## Electron affinity of PbO (P4/nmm) as a function of number of layers

For PbO (P4/nmm), we look for the number of layers that gives an electron affinity of 2.332 eV within 0.030 eV. The electron affinity is calculated with rev-vdW-DF2, using VASP 6.6.1. Only the following settings can be used in a run: 1, 2, 3 and 5 layers.

The first setting tried is 2 layers, which gives 2.478 eV.

The result is too high, and one point does not give a direction. A second run at 5 layers gives 2.850 eV.

The direction was wrong, so the next setting is on the other side: 1 layer. It gives 2.319 eV.

The result meets the target of 2.332 eV within the tolerance. The search stops here.